**Choosing the strain along [0001] under uniaxial stress for a target transverse strain in Au (P6_3/mmc)**

Our goal here: a transverse strain of 0.6 % for Au (P6_3/mmc), within 0.1 %, by choosing the right strain along [0001] under uniaxial stress. All runs are done with EAM in LAMMPS. Runs can only be done at the following settings: -1.5, -0.75, +0.75 and +1.5 %.

The first run, at +1.5 %, gives −0.5 %. We know that a crystal that is stretched in one direction usually shrinks across it. With the current value too low, that points towards +0.75 %, and the run there gives −0.3 %.

Still short of the target, though moving the right way. At −0.75 %, further along, the result is 0.3 %. Drawing a straight line through the last two results, the target lies near −1.50 %. The nearest available setting, −1.5 %, gives 0.6 %. This value is close enough to the target, and we stop after four runs.